# Selecting from crystals of space group P6_3/m by volume per atom

Among 9 crystals of space group P6_3/m, one with a volume per atom of 26.23 Å³ is sought. The tolerance is 0.50 Å³. Candidates are calculated one after another with PBE in VASP 6.6.1.

For every candidate, the mean atomic mass is already known. It is given in the table below.

| candidate | mean atomic mass (u) |
|---|---|
| Nb3Te4 | 112.73 |
| Al3C2 | 20.99 |
| AlN | 20.49 |
| Ba3AlN3 | 68.71 |
| Al6W | 49.39 |
| Be3Se4 | 48.99 |
| Zr3AlN3 | 48.95 |
| Ge3P4 | 48.83 |
| Sr3AlN3 | 47.41 |

For crystals of space group P6_3/m, earlier results link mean atomic mass and volume per atom. A higher value of one mostly comes with a higher value of the other. The choice of candidates follows this.

The search starts with Al6W. The result is 15.83 Å³.

The result is too low. So the search turns to a higher mean atomic mass. The choice is Nb3Te4, at 112.73 u. Its result is 26.39 Å³.

The tolerance is met. The search ends after two runs.